## Finding the biaxial strain in the (100) plane at which KLiHI (P4mm) reaches a target mean nearest-neighbour distance

The mean nearest-neighbour distance of KLiHI (P4mm) depends on the biaxial strain in the (100) plane. Runs with PBE in GPAW are used to find where it comes to 2.3896 Å, within 0.0020 Å. Runs can only be done at -1.5, 0, +1.5 and +3 %. Nothing in between is available.

Starting at +3 %, the calculation returns 2.4330 Å. So far the result is too high. It is known that stretching a crystal usually moves its atoms apart. This points to 0 % as the next setting, and it gives 2.4042 Å. The linear estimate from the last two runs puts the target near −1.5 %. We run at −1.5 %, the closest setting, and obtain 2.3896 Å. That is close enough to the target of 2.3896 Å, so the search stops here after three runs.